Locating the pressure that yields a desired volume per atom for HfSe2 (P4_2/nmc)

At which pressure does the volume per atom of HfSe2 (P4_2/nmc) reach 23.37 Å³, within 0.03 Å³? We answer this with PBE calculations in ABINIT 10.8.3. No setting other than 0, 0.5, 1, 1.5 and 2 GPa can be sampled.

A first calculation at 0 GPa returns 23.92 Å³. 0.5 GPa is chosen next because the value is too high and pressure lowers the volume per atom. This run gives 23.77 Å³. Linear estimation from the two latest runs gives about 1.83 GPa. The nearest available setting is 2 GPa, which returns 23.35 Å³. This value falls inside the tolerance, which concludes the search.